## Search over biaxial strain in the (10-10) plane for a target band gap in Ga3AlN4 (P3m1)

At what biaxial strain in the (10-10) plane does the band gap of Ga3AlN4 (P3m1) come to 3.864 eV, within 0.030 eV? To answer this, we carried out HSE06@PBE calculations with GPAW. The geometries entering these calculations come from a prior relaxation with PBEsol. Only the settings -2.4, -1.2, 0, +1.2 and +2.4 % are accessible in these calculations.

We started at -1.2 %, which gives 3.767 eV. Because the value is too low and one run gives no direction, we made a second run at -2.4 %. This yields 3.850 eV. This is within the tolerance, so the search is complete.